## Finding the share of Se replaced by Te at which Ga2Se3 (Cc) reaches the wanted formation energy

For Ga2Se3 (Cc), I look for the share of Se replaced by Te at which the formation energy comes to −0.5618 eV/atom, within 0.0100 eV/atom, using PBEsol in VASP. The available runs cover 0, 33.3, 66.7, 83.3 and 100 %, with nothing in between.

Starting at 33.3 %, I get a value of −0.4536 eV/atom.

The value is too high. With only one run I cannot tell the direction, so I try 0 % next and get −0.5582 eV/atom.

It falls within the tolerance, which ends the search after two runs.